## Tuning the strain normal to the plane of Co2Cu3 (R-3m) by changing the biaxial strain in the (0001) plane

We searched for the biaxial strain in the (0001) plane at which Co2Cu3 (R-3m) had a strain normal to the plane of 0.88 %, allowing a deviation of 0.20 %. All runs used EAM in LAMMPS. We restricted ourselves to -3, -1.5, +1.5 and +3 %, because no calculations could be carried out at any other setting.

Our first run was at +1.5 %. It gave −0.88 %.

We were too low at this stage. Since a crystal that is stretched in a plane usually gets thinner across it, we moved to −1.5 %, on the side that should correct this. That run gave 0.85 %. Since this was close enough to the target of 0.88 %, no further runs were needed.